I ask at which pressure the density of Fe8Co7Ni (P4/mmm) reaches 8.385 g/cm³, within 0.020 g/cm³, and answer it with MEAM calculations in LAMMPS 22 Jul 2025. For this question I am restricted to runs at 0, 3, 6 and 9 GPa.

At 0 GPa the result is 8.175 g/cm³. With the value too low at this point, I use the fact that pressure raises the density. Accordingly I run 3 GPa next, which gives 8.289 g/cm³. A straight line through the last two runs reaches the target at about 5.5 GPa. The nearest setting available is 6 GPa, which gives 8.397 g/cm³. The result falls inside the tolerance, and I stop the search at this point.